# A search among films that contain tin for a given surface energy: progress report

We are looking for a crystal among 10 films that contain tin whose surface energy is 0.318 J/m², to within 0.030 J/m². Each candidate is calculated with MACE-MPA-0 in MACE 0.3.16, one after the other. For each candidate, the mean nearest-neighbour distance is known from previous calculations, as listed below.

| candidate | crystal structure | film | mean nearest-neighbour distance (Å) |
|---|---|---|---|
| Si2Ge2SnC(11-20) | P3m1 | 3.8 Å | 2.13 |
| CdSnTe3(11-20) | R3m | 8.9 Å | 2.88 |
| ZnSnAs2(110) | I-42d | 8.3 Å | 2.52 |
| SnSb(110) | rock salt | 8.6 Å | 2.94 |
| MgSn(100) | Pmmn | 7.1 Å | 2.91 |
| Ni3CuSn2(001) | Immm | 6.4 Å | 2.58 |
| PbSnS2(10-10) | R-3m | 4.8 Å | 2.64 |
| Li2SnN2(11-20) | P-3m1 | 8.1 Å | 2.09 |
| CuAuSn8(010) | C222 | 17.6 Å | 2.80 |
| NiAuSn2(11-20) | P-3m1 | 8.3 Å | 2.62 |

A useful guide comes from earlier results for films that contain tin: where the mean nearest-neighbour distance is larger, the surface energy is mostly lower.

A first run for CdSnTe3(11-20) yields -0.008 J/m².

Too low. We therefore moved to a smaller mean nearest-neighbour distance and took NiAuSn2(11-20), with 2.62 Å. It yields 0.779 J/m².

From a linear estimate through the last two points, the target corresponds to a mean nearest-neighbour distance near 2.77 Å. The closest candidate left is CuAuSn8(010), at 2.80 Å, which yields 0.323 J/m².

This is within the tolerance, so this crystal is the one sought.